For ZnBe2F6 (C222), the question is which biaxial strain in the (001) plane gives an effective hole mass of 4.426 mₑ within 0.030 mₑ. It is answered with r2SCAN calculations, run in GPAW. Calculations can be run only at the settings 0, +0.8, +1.6 and +2.4 %, so the answer has to be taken from among these values.

A first run is made at 0 %. It gives 3.883 mₑ.
A result below the target from the first run, made at an extreme setting, leaves only one side of the range to explore. The search therefore moves to +0.8 %, where the value is 3.965 mₑ.
The last step went the right way but not far enough, so the next run is at +2.4 %, further on. It gives 4.420 mₑ.
The target, 4.426 mₑ, is reached within the tolerance, so the search ends.

The table below lists every run described above, in the order in which it was made.

| strain (%) | hole mass (mₑ) |
|---|---|
| 0 | 3.883 |
| 0.8 | 3.965 |
| 2.4 | 4.420 |